We have 12 crystals that contain scandium and want the one whose density of states near the Fermi level is 1.099 states/eV per atom, within 0.060 states/eV per atom. Each candidate gets its own PBEsol calculation in Quantum ESPRESSO, one after another.

Here is the volume per atom for each candidate, taken from earlier calculations:

```
candidate          volume per atom (Å³)
CuScO2 (P4/mmm)                   10.23
Sc3Hf (P-6m2)                     22.96
ScTaZnRe (F-43m)                  16.25
ScCu2Si2 (I4/mmm)                 14.21
Sc6RhTe2 (P-62m)                  21.26
ScTe (wurtzite)                   31.86
MgScAu2 (Heusler)                 17.97
ScZn (CsCl type)                  17.88
Ca2ScRuO6 (Fm-3m)                 12.09
ScInNi2 (Heusler)                 14.75
ScTi3O4 (Cmmm)                     9.74
ScC (rock salt)                   12.42
```

Earlier results for crystals that contain scandium show that a larger volume per atom mostly goes with a higher density of states near the Fermi level, and we use that to pick the next candidate.

First up is ScZn, which gives 0.958 states/eV per atom.

The value is too low. The next choice is therefore MgScAu2, which has a larger volume per atom of 17.97 Å³, and its result is 0.508 states/eV per atom.

That went the wrong way: MgScAu2 takes us further from the target, which shows the volume per atom alone doesn't decide it. We keep going. We're below the target, so we pick Sc3Hf, whose volume per atom of 22.96 Å³ is larger. That gives 1.766 states/eV per atom.

Following a straight line through the last two results lands at a volume per atom near 20.31 Å³. Sc6RhTe2, at 21.26 Å³, is the nearest remaining match, and it gives 1.115 states/eV per atom.

So this is the crystal we were looking for.